# Choosing the biaxial strain in the (001) plane that gives AlNiCuMo (Pmmm) a target mean nearest-neighbour distance

Let us find the biaxial strain in the (001) plane at which AlNiCuMo (Pmmm) reaches a mean nearest-neighbour distance of 2.614 Å, to within 0.003 Å. We try settings one at a time, calculating each with VASP at the PBEsol level. The available settings are limited to -1, -0.5, 0, +0.5 and +1 %.

Run one is at 0 % and yields 2.600 Å. With the result too low, we use a piece of physics: stretching a crystal usually moves its atoms apart. That puts the next setting at +1 %, and the calculation gives 2.626 Å. Using a linear estimate through the last two points gives about +0.54 %. The nearest setting is +0.5 %, and there the value is 2.613 Å. The result falls within the tolerance, so the search is finished after three runs.